We want the isotopically pure lattice thermal conductivity at 300 K of CaF2 (fluorite) to be 6.0 W/(m K), within 0.1 W/(m K), and vary the biaxial strain in the (111) plane to get there. The calculations use PET-OMat-S in UPET 0.3.1. Only the following settings can be run: -1, 0, +1 and +2 %.

Run 1 is at +2 %. It gives 4.9 W/(m K). Next run: +1 %, which gives 5.9 W/(m K). It was chosen because the first run used a setting at one end of the range and gave too low a value, so all remaining candidates lie on one side. The run at +1 % gives 5.9 W/(m K), close enough to 6.0 W/(m K). The search is finished after two runs.